**Finding the share of Si replaced by C that gives Si (P6_3/mmc) a target lattice parameter a**

Target: a lattice parameter a of 3.0582 Å for Si (P6_3/mmc), within 0.0700 Å. The setting varied is share of Si replaced by C, and each run is carried out with Tersoff in LAMMPS 22 Jul 2025. Only the settings 0, 25, 50, 75 and 100 % are available for runs in this workflow.

A first calculation at 0 % returns 3.8388 Å. The first run used a setting at the end of the available range, and its result was too high. Only settings on one side therefore remain, and the next to try is 25 %, which gives 3.4551 Å.

Drawing a straight line through the two most recent points suggests about 51 %. The closest setting that can be used is 50 %, yielding 3.0825 Å. This meets the target of 3.0582 Å within the tolerance, which concludes the search.